Question for this entry: at which pressure does the elastic constant C44 of Li2AuSn (F-43m) come to 55.83 GPa (within 1.00 GPa)? I answer it with PET-OMAD-S runs in UPET 0.3.1. My runs have to be done at one of 0, 4, 8 and 16 GPa.

Starting at 0 GPa, I get 49.72 GPa. My starting point was already at the end of the range, and the result there was too low. That leaves only one direction to go, so the next run was 4 GPa, which gave 56.24 GPa. Good enough: the result is within tolerance, and I made two runs in total. For exactly 55.83 GPa, interpolation between runs gives a setting of about 3.75 GPa.